The search covers 11 crystals that contain aluminium and looks for a band gap of 7.6 eV ± 0.3 eV. Each candidate gets its own HSE06 calculation in Quantum ESPRESSO. The crystal structures come from an earlier relaxation with r2SCAN.

Already known for each candidate is the mean atomic mass, listed here:

| candidate | structure | mean atomic mass (u) |
|---|---|---|
| AlAgPt2F12 | P-1 | 47.1 |
| LaScAl2O6 | P4/mmm | 33.4 |
| BaSrTaAlO6 | F-43m | 52.9 |
| AlN | wurtzite | 20.5 |
| LaAlO3 | R-3c | 42.8 |
| Al2SiO5 | P-1 | 20.3 |
| TiAlAu | half-Heusler | 90.6 |
| Sc3AlN4 | R-3m | 27.2 |
| AlPO4 | I-4 | 20.3 |
| KHf2AlO6 | P4/mmm | 51.9 |
| YAlO3 | P3m1 | 32.8 |

Earlier results for crystals that contain aluminium show a trend: as the mean atomic mass grows, the band gap mostly falls. This trend steers the choice of the next candidate. The first candidate is AlN, with a band gap of 5.6 eV. Since the value is too low, we choose Al2SiO5, whose mean atomic mass is lower at 20.3 u. Its result is 7.8 eV. This crystal meets the target of 7.6 eV. The search ends after two runs.